# Picking one of the films that contain aluminium by its electron affinity

We have 14 films that contain aluminium. We want one with an electron affinity of 3.367 eV, give or take 0.070 eV. Each candidate is calculated in turn, using PBE0@PBE in GPAW 26.7.0. All structures had already been relaxed with PBEsol. The calculations here used those structures. We already know the band gap of every candidate from earlier calculations. Here they are.

```json
[
  {"candidate": "Al6SbAsP4(010)", "crystal structure": "Cm", "film": "17.9 Å", "band gap (eV)": 1.849},
  {"candidate": "AlSb(10-10)", "crystal structure": "wurtzite", "film": "3.8 Å", "band gap (eV)": 3.245},
  {"candidate": "Al2Ga5N7(110)", "crystal structure": "–", "film": "11 Å, Al at the surface", "band gap (eV)": 3.654},
  {"candidate": "Al2GaIn3N6(010)", "crystal structure": "Cm", "film": "14.9 Å", "band gap (eV)": 2.423},
  {"candidate": "Al2InAsP2(100)", "crystal structure": "Imm2", "film": "6.0 Å", "band gap (eV)": 1.798},
  {"candidate": "AlInAs2(11-20)", "crystal structure": "R3m", "film": "6.2 Å", "band gap (eV)": 1.575},
  {"candidate": "Al5InN6(010)", "crystal structure": "C2/m", "film": "13.3 Å", "band gap (eV)": 2.142},
  {"candidate": "AlP(10-10)", "crystal structure": "wurtzite", "film": "6.7 Å", "band gap (eV)": 3.232},
  {"candidate": "AlInO3(10-10)", "crystal structure": "P6_3/mmc", "film": "8.5 Å", "band gap (eV)": 3.750},
  {"candidate": "Al2AsP(11-20)", "crystal structure": "R3m", "film": "7.9 Å", "band gap (eV)": 2.547},
  {"candidate": "Al4GeO8(001)", "crystal structure": "C2/m", "film": "15.1 Å", "band gap (eV)": 4.634},
  {"candidate": "Al4N3F3(100)", "crystal structure": "C2", "film": "8.1 Å", "band gap (eV)": 3.529},
  {"candidate": "CaLiAlF6(11-20)", "crystal structure": "P312", "film": "5.0 Å", "band gap (eV)": 9.129},
  {"candidate": "InAlN2(11-20)", "crystal structure": "P3m1", "film": "9.9 Å", "band gap (eV)": 2.752}
]
```

For films that contain aluminium, past results show a trend. When the band gap is larger, the electron affinity is mostly smaller. We let this guide the search.

1. We begin with Al2AsP(11-20). Its calculated electron affinity is 3.784 eV.
2. Too high, so the next pick has a larger band gap. That is Al4N3F3(100), at 3.529 eV, and it comes out at 2.562 eV.
3. Draw a straight line through the last two results. It puts the target at a band gap of about 2.882 eV. Of the candidates left, InAlN2(11-20) comes nearest, at 2.752 eV. It gives 3.696 eV.
4. A linear estimate from the last two results points to a band gap near 2.977 eV. The closest remaining candidate is AlP(10-10), with 3.232 eV. Its result is 3.366 eV.

So this is the crystal that matches the target of 3.367 eV. The search ends.